We want to know at what strain along [110] under uniaxial stress the density of Sr2HfSnO6 (I4/m) comes to 7.26 g/cm³, give or take 0.01 g/cm³. To find out, we run LDA in VASP 6.6.1. Runs can only be done at the following settings: -1, 0, +1 and +2 %.

At +2 %, our first calculation gives 7.17 g/cm³. A value that is too low has to be corrected, and because stretching a crystal usually lowers its density, the correction means going to +1 %. That run gives 7.22 g/cm³.

From the last two runs, a linear estimate puts the target at roughly +0.2 %. We run at 0 %, as close as we can get, and obtain 7.26 g/cm³. This is within the tolerance of the target, so the search stops here.